## Finding the pressure that gives NbN (WC type) a chosen maximum zone-centre phonon frequency without LO shift

Using PBE in VASP, I searched for the pressure at which NbN (WC type) has a maximum zone-centre phonon frequency without LO shift of 529 cm⁻¹, with a tolerance of 2 cm⁻¹. In practice, runs were possible at the following settings and no others: 0, 2.5, 5 and 10 GPa.

Starting at 0 GPa gives a value of 521 cm⁻¹.

The first run used the setting at one end of the available range, and the value it gave was too low. This meant that only the settings on one side of it were left to try, so the next run used 2.5 GPa, which gave 530 cm⁻¹. This lies close enough to the target of 529 cm⁻¹, and the search was therefore stopped after two runs.